Films with (100) faces that contain sulfur and their ionisation energies: finding the one we needed

The question was which of 11 films with (100) faces that contain sulfur had an ionisation energy of 5.38 eV, within 0.10 eV. We calculated the ionisation energy one candidate at a time, with PBE in VASP. The structures we used had already been relaxed with PBEsol, a different method from the one used here.

Earlier calculations had already given us the band gap of all the candidates. They are listed here.

```
candidate       crystal structure                    film  band gap (eV)
GePbSeS(100)               Pmn2_1                   8.0 Å          0.901
GaInS2(100)                Pmn2_1                   9.4 Å          1.322
Sc2GeS4(100)                I-4m2                   5.2 Å          1.004
HgSO4(100)                 Pmn2_1                   6.6 Å          1.864
PbS2(100)                  I4/mcm                  12.1 Å          0.401
CdSO4(100)                 Pmn2_1                  16.3 Å          3.039
Zr2SO3(100)                     –  10 Å, S at the surface          1.416
CuAsS(100)                   Pnma                  11.3 Å          0.186
BaCu2S2(100)               I4/mmm                   3.9 Å          0.328
Pb3Te2S(100)               I4/mmm                   8.9 Å          0.720
Pb4TeSe2S(100)               C2/m                  21.3 Å          0.600
```

Among films with (100) faces that contain sulfur, earlier results showed a larger band gap mostly going with a higher ionisation energy, and that guided which candidate we picked. We started with Zr2SO3(100), which gave 6.57 eV. To bring the value down, the next pick had a smaller band gap. It was Pb3Te2S(100), whose band gap was 0.720 eV, and the result was 4.67 eV. Going by a straight line through the two latest results, we wanted a band gap near 0.980 eV. That pointed to Sc2GeS4(100), with 1.004 eV, which gave 4.96 eV. We drew a straight line through the last two points, which hit the target at a band gap of about 1.415 eV. The closest remaining candidate was GaInS2(100) (1.322 eV), and it came out at 5.72 eV. The search came up empty. What we had computed, together with the rule behind the search, put the wanted band gap between 1.004 eV and 1.322 eV. When we went through the candidates not yet tried, none of them had a band gap in that interval. Our closest result was 5.72 eV, for GaInS2(100).